Using the unnamed code at the PBE+D3(BJ) level, we searched for the pressure giving NbWMo2S8 (Cm) a lattice parameter a of 24.17 Å, within 0.06 Å. Only 0, 1.5, 3, 4.5 and 6 GPa can be used as settings for the runs.

The first run, at 4.5 GPa, gives 23.60 Å. Pressure usually shortens the lattice parameters, as is well established. With the value too low, the search moves to 1.5 GPa and obtains 24.13 Å. That is within the tolerance of the target, so the search stops here.